# Finding the strain along [010] under uniaxial stress that gives TaNb3N4 (Pmm2) a chosen density

Our task is to find the strain along [010] under uniaxial stress that brings the density of TaNb3N4 (Pmm2) to 9.60 g/cm³, within 0.02 g/cm³. Each trial is a calculation with PBE, run in VASP. Not every setting can be computed. The runs are limited to -3, -1.5, 0, +1.5 and +3 %.

We start at 0 %. The result is 9.78 g/cm³. Here the result is too high. Since stretching a crystal usually lowers its density, we can tell where to look rather than guess. The next run uses +1.5 %, and it yields 9.69 g/cm³.

A straight line through the last two runs reaches the target at about +3.0 %. The nearest available setting is +3 %, which gives 9.60 g/cm³. The result lies within the tolerance, so no further runs are needed.